For MgO (rock salt), the share of Mg replaced by Ba is to be found at which the density equals 4.4 g/cm³ within 0.1 g/cm³. Runs are made with r2SCAN in VASP. The available settings are restricted to 0, 25, 50, 75 and 100 %.

At 25 %, a value of 4.2 g/cm³ is obtained. As the result is too low and a single run does not indicate the direction, a second calculation is performed at 0 %, yielding 3.6 g/cm³.

The last step went in the wrong direction, so 75 %, on the other side, is tried next. It gives 5.4 g/cm³. Since the target falls between the values obtained at 25 % and 75 %, a run is made at 50 %, between them, giving 4.8 g/cm³. The results for 25 % and 50 %, two adjacent settings, bracket the target of 4.4 g/cm³, yet neither lies within the tolerance, so no setting can be given. Of the two, 25 % comes closest, with 4.2 g/cm³. The target is reached at about 33 % when a straight line is drawn between the two results.